Finding the share of La replaced by Y at which LaIO (P4/nmm) has the desired mean nearest-neighbour distance

For LaIO (P4/nmm), the share of La replaced by Y is sought at which the mean nearest-neighbour distance equals 2.65 Å to within 0.01 Å. The calculations use SevenNet-l3i5+D3(BJ) in SevenNet. Only the settings 0, 25, 50, 75 and 100 % are available for runs.

The search begins at 0 %, with a result of 2.75 Å.

The first value, obtained at the extreme setting, exceeds the target. Only one side is left open, and the next run, with 50 %, gives 2.65 Å. The result lies within the tolerance of the target value, so the search is complete after two runs.